For GaAl3As4 (P-43m), we search for the share of Al replaced by B that brings the formation energy to -0.0907 eV/atom, accepting any result within 0.0300 eV/atom. All runs use PET-MAD-S 1.6 in UPET 0.3.1. Runs are available at 0, 33.3, 66.7 and 100 % and at no other settings.

A first calculation at 100 % returns -0.0231 eV/atom. With the first run at a limit of the range and its value too high, the remaining choices all lie on one side. The run at 33.3 % yields -0.3112 eV/atom. Since the results at 33.3 % and 100 % bracket the target, we try 66.7 %, which lies between the two, and get -0.1073 eV/atom. With this result inside the tolerance, we stop after three runs. By interpolation, the setting for exactly -0.0907 eV/atom lies at about 73.3 %.